We want to find the biaxial strain in the (010) plane at which AlAgSeS (Cc) has a density of 4.36 g/cm³, to within 0.01 g/cm³, using MACE-MPA-0 in MACE 0.3.16. Because runs can only be done at -1.5, -0.75, 0, +0.75 and +1.5 %, the question has to be settled at one of these settings.

A first run at 0 % comes out at 4.32 g/cm³.

Our current value is too low. Physics points the way here: stretching a crystal usually lowers its density. Following that, we moved to -1.5 % and obtained 4.39 g/cm³.

Fitting a straight line through the two most recent results gives about -0.86 %, and the nearest setting, -0.75 %, yields 4.36 g/cm³.

That is close enough to the target of 4.36 g/cm³, and no further runs are needed.